# Finding a crystal among crystals of space group Cm that has the wanted bulk modulus

To find a bulk modulus of 89.3 GPa within 4.0 GPa among 13 crystals of space group Cm, we calculated the candidates one at a time with PET-OMAD-S in UPET.

The table below lists the mean nearest-neighbour distance of each candidate, as found in earlier calculations.

```
candidate      mean nearest-neighbour distance (Å)
In2CdSnSb4                                   2.801
Ga8Sb3As5                                    2.486
Al2Ga3InP6                                   2.369
YGaN2                                        2.037
YAlGaN3                                      1.970
Si8SnC3                                      1.939
Al4SbAsP2                                    2.417
In4As2PN                                     2.387
Ga5InAs3P3                                   2.401
TaNbWMoAs8                                   2.563
Si9GeSnC                                     2.234
Al6Ga4InBSb12                                2.579
Ti3Mo3C5                                     2.058
```

Among crystals of space group Cm, a larger mean nearest-neighbour distance has mostly gone with a lower bulk modulus in earlier results, and the search uses that as a guide. The first candidate is Si8SnC3, with a bulk modulus of 124.4 GPa. The result is above the target, so the next candidate should have a larger mean nearest-neighbour distance. YGaN2, with 2.037 Å, comes out at 135.1 GPa. YGaN2 didn't behave as the rule of thumb suggests, and the result drifted from the target. Other factors besides the mean nearest-neighbour distance matter here, and we keep going. Since that is too high, we pick Si9GeSnC, whose mean nearest-neighbour distance is larger at 2.234 Å. Its result is 88.0 GPa. This crystal is the one we were after, and the search ends.